## Picking from crystals of space group R-3m by effective electron mass

Target effective electron mass: 0.373 mₑ, within 0.010 mₑ. Candidates: 11 crystals of space group R-3m. Calculated one by one, PBEsol, Quantum ESPRESSO 7.5.

Below is the minimum direct gap for every candidate, taken from earlier calculations.

```
candidate  minimum direct gap (eV)
RbLaS2                         2.7
Li4PCl                         0.7
KLiI2O8                        2.1
K4TeSe                         2.0
Al2CO                          0.6
Li6SeC                         0.9
Sc4InN5                        1.3
Ca2PBr                         1.7
RbLaO2                         3.4
Cs2MgS2O6                      4.8
CsLaS2                         2.5
```

Among crystals of space group R-3m, earlier results link a larger minimum direct gap to a larger effective electron mass in most cases. The choice follows this.

1. RbLaS2 first. Result: 0.634 mₑ.
2. Too high. Next comes Ca2PBr, whose minimum direct gap is smaller at 1.7 eV. Its result is 0.445 mₑ.
3. Linear estimate for minimum direct gap: 1.3 eV. Sc4InN5 is closest among those left, with 1.3 eV. Value 0.368 mₑ.

That matches the target of 0.373 mₑ. This is the crystal we looked for.